We sought the strain along [001] under uniaxial stress at which the volume per atom of Ni3Cu3Sn2 (Pm) reaches 13.615 Å³, within 0.008 Å³, using PBE calculations in VASP 6.6.1. Runs can be performed at -3, -2, -1 and 0 %, and at no other setting.

We started at -1 % and obtained 13.662 Å³. So far the result is too high. It is known that stretching a crystal usually gives it more volume. The search therefore moves to -3 %. There the value is 13.560 Å³.

A straight line through the last two runs reaches the target at about -1.9 %. The nearest available setting is -2 %, which gave 13.612 Å³. This meets the tolerance. In total, the search required three runs.